Searching crystals that contain cadmium for a target extinction coefficient at 589 nm

The search asks which of 12 crystals that contain cadmium has an extinction coefficient at 589 nm of 0.978, within 0.100. The extinction coefficient at 589 nm is calculated with PBEsol in GPAW, one candidate at a time.

For each candidate, the band gap is already available from earlier calculations and is collected in the table that follows.

| candidate | band gap (eV) |
|---|---|
| CdSnP2 (P-4m2) | 0.0 |
| NaCdF3 (cubic perovskite) | 2.4 |
| CdPbP2 (P-4m2) | 0.0 |
| CdCu2SiSe4 (I-42m) | 0.3 |
| CdCu2SiTe4 (I-42m) | 0.4 |
| KCdF3 (cubic perovskite) | 2.9 |
| Mg3Cd5Si4 (P-43m) | 0.0 |
| Mg4ZnCdO6 (P-3m1) | 2.2 |
| CdWSe4 (Pnc2) | 0.0 |
| CsCdF3 (cubic perovskite) | 3.2 |
| CdCu2SiTe4 (Ama2) | 0.2 |
| CdCu2GeSe4 (I-42m) | 0.0 |

Earlier results for crystals that contain cadmium show that those with a larger band gap mostly have a lower extinction coefficient at 589 nm, and this guided the choice of candidates. The search begins with Mg4ZnCdO6, and the calculation gives 0.000. To bring the value up, the search turns to CdCu2SiTe4 (I-42m), which has a smaller band gap of 0.4 eV. Its result is 1.019. With this the search ended, since this crystal meets the target of 0.978, after two runs in total.